Searching films that contain gallium for the desired ionisation energy

The aim here is to find which of 9 films that contain gallium has an ionisation energy of 4.875 eV within 0.030 eV, calculating the ionisation energy with r2SCAN in VASP for one candidate at a time.

Earlier calculations give the mean nearest-neighbour distance of every candidate, and these values are collected in the following table.

```
candidate,crystal structure,film,mean nearest-neighbour distance (Å)
Ga5Sb2As2P(11-20),R3m,6.2 Å,2.474
GaTlTe2(100),I4/mcm,12.5 Å,2.849
AlGa5N6(10-10),P31m,14.3 Å,1.897
AlGa4Sb5(100),Imm2,6.5 Å,2.653
Ga2AsN(11-20),R3m,3.6 Å,1.992
Ga3Sb2As(100),I-4m2,4.2 Å,2.513
Ga2GeS(110),I-42d,4.0 Å,2.358
Ga2In2SbAs3(010),Cm,10.6 Å,2.533
GaAlAs2(11-20),R3m,12.2 Å,2.437
```

The choice of candidates was guided by a trend seen earlier for films that contain gallium: where the mean nearest-neighbour distance is larger, the ionisation energy is mostly lower.

Ga3Sb2As(100) is taken first, and its ionisation energy comes to 5.011 eV. Since the result lies above the target, the next candidate has a larger mean nearest-neighbour distance. It is AlGa4Sb5(100), at 2.653 Å, and it gives 4.869 eV. This crystal meets the target within the tolerance and ends the search.